Among 12 crystals that contain arsenic, we look for a volume per atom of 22.24 Å³, within 0.50 Å³, and run PET-MAD-S 1.6 in UPET on one candidate at a time.

The following table lists the mean atomic mass, known beforehand for every candidate.

```
candidate           mean atomic mass (u)
Si4GeSnAs8 (Pm)                     64.5
Ga6As5P (Cm)                        68.7
Al2BAs3 (P3m1)                      48.3
GaAlAs2 (Pmc2_1)                    61.6
B3SbAs2 (Cm)                        50.7
Al2BAs2P (I-4m2)                    40.9
GaSb2AsP2 (P3m1)                    75.0
Al2In3Sb4As (Cm)                    96.0
MgPtAs2 (R3m)                       92.3
AlGa7Sb4As4 (P3m1)                  81.4
Tl3AsS3 (R3m)                      112.0
Ga2In2As3N (Pm)                     76.0
```

The choice follows a trend in earlier results for crystals that contain arsenic: a higher mean atomic mass usually comes with a larger volume per atom.

The search starts with Al2In3Sb4As and yields 31.15 Å³.

Too high. The next candidate, B3SbAs2, has a lower mean atomic mass (50.7 u) and yields 15.11 Å³.

A linear estimate from the last two results suggests a mean atomic mass of about 70.8 u. Among those left, Ga6As5P is closest with 68.7 u. Its result is 22.37 Å³.

It is the crystal the search is after, so no further candidate is checked.